Which of 11 crystals that contain cadmium has a minimum direct gap of 1.16 eV, within 0.07 eV? We calculate the minimum direct gap for one candidate at a time with MS2 in GPAW 26.7.0.

For each candidate, the volume per atom is known from earlier calculations. The table shows these values.

```
candidate         structure  volume per atom (Å³)
In2CdS4              spinel                  23.1
ZnCdHgTe3              P3m1                  32.1
BeCdSeS                 R3m                  20.9
CdTe               wurtzite                  34.2
CdSiAs2               I-42d                  23.7
CdSe            zinc blende                  28.5
BaCd2As2              P-3m1                  27.1
KCdF3      cubic perovskite                  17.0
Cd2TeSe               P-4m2                  31.3
CdPbS2                P-4m2                  30.0
ZnCd2Se3              I-4m2                  26.4
```

Earlier results for crystals that contain cadmium show that those with a larger volume per atom mostly have a smaller minimum direct gap. This guides the choice.

The search begins with ZnCdHgTe3, which gives 0.40 eV.

Below the target, so we move to a smaller volume per atom. CdSe has 28.5 Å³ and gives 0.92 eV.

A straight line through the last two results puts the target at a volume per atom of about 26.8 Å³. Among those left, BaCd2As2 comes nearest (27.1 Å³). It gives 0.47 eV.

BaCd2As2 goes the wrong way. The volume per atom alone does not decide the result. We continue. Since we are below the target, we move to a smaller volume per atom. The candidate is CdSiAs2 (23.7 Å³), and it gives 1.19 eV.

The search is complete. This is the crystal it was looking for.